Using PBE in the unnamed plane-wave code, we look for the pressure at which MgCu2SnS4 (P-3m1) reaches a density of states near the Fermi level of 0.56 states/eV per atom, allowing 0.01 states/eV per atom either way. Only a fixed set of settings is available for runs, namely 0, 2, 4 and 6 GPa.

The first run, at 0 GPa, gives 0.65 states/eV per atom. The first run already used the setting at one end of the range, and the result came out too high. That leaves only the settings on one side, so the next run uses 4 GPa, which gives 0.51 states/eV per atom. A linear estimate based on the last two runs lands at about 2.6 GPa. The run at the nearest setting, 2 GPa, gives 0.56 states/eV per atom. This is close enough to the target of 0.56 states/eV per atom, which ends the search after three runs.